We want the biaxial strain in the (001) plane at which YSc4In3N8 (Pm) has a density of 6.063 g/cm³, within 0.020 g/cm³. The calculations for this are done with MACE-MPA-0 in MACE. For this question, the runs are limited to -2, -1, 0, +1 and +2 %. Other settings cannot be computed here.

The calculation at -1 % comes first and gives 6.145 g/cm³.

So far the value is too high. Here some physics helps: stretching a crystal usually lowers its density. Following that, we try +1 % and get 5.963 g/cm³.

A straight line through the last two runs reaches the target at about -0.1 %. The nearest setting available is 0 %, and it gives 6.053 g/cm³.

We have hit the target of 6.063 g/cm³ closely enough, so no more runs are needed. In total the search took three runs.